The aim is to find, among 10 crystals of two elements, a crystal with an elastic constant C12 of 17.51 GPa, allowing 4.00 GPa. Calculations with r2SCAN+D3(BJ)-ATM in the unnamed code are done for one candidate after another. Each candidate's volume per atom is known from earlier calculations. These values are shown below.

| candidate | structure | volume per atom (Å³) |
|---|---|---|
| MgTe | rock salt | 25.876 |
| InSb | zinc blende | 34.749 |
| InP | zinc blende | 25.482 |
| GaS | R-3m | 21.745 |
| IrO2 | rutile | 10.568 |
| ZrC | rock salt | 12.985 |
| RuSe2 | Pa-3 | 17.568 |
| InSe | R3m | 29.752 |
| GaTe | P6_3/mmc | 30.700 |
| MgCl2 | R-3m | 22.272 |

Earlier results for crystals of two elements show that those with a larger volume per atom mostly have a lower elastic constant C12. This trend guides the choice among the candidates. A first calculation on RuSe2 yields 59.01 GPa. As the value is too high, the next candidate should have a larger volume per atom. For GaS, with 21.745 Å³, the calculation gives 32.58 GPa. Fitting a straight line to the last two results places the target at a volume per atom of about 24.127 Å³. Among those left, InP with 25.482 Å³ comes closest, and the calculation returns 55.75 GPa. Against the guiding tendency, InP ends up further from the target, a reminder that the volume per atom is not all that counts. We carry on. Being above the target, this result leads us to InSe, which has a larger volume per atom of 29.752 Å³. The calculation returns 22.61 GPa. Drawing a straight line through the two most recent results, the target corresponds to a volume per atom of roughly 30.409 Å³. Of the candidates left, GaTe (30.700 Å³) is nearest, and its result is 19.76 GPa. The search thus ends with this crystal, which matches the target of 17.51 GPa within the tolerance. In total it took five runs.